The task: find the pressure at which K2Te (antifluorite) has a density of 2.45 g/cm³, within 0.03 g/cm³. We calculate with PET-OMat-S in UPET. We treat the settings as a discrete list: 0, 1.5, 3 and 4.5 GPa. A run at any value outside this list is not possible.

At 3 GPa, our first run yields 2.87 g/cm³. The value so far is too high. Since pressure raises the density, we move to 0 GPa, which gives 2.45 g/cm³. With this value inside the tolerance, the search is complete after two runs.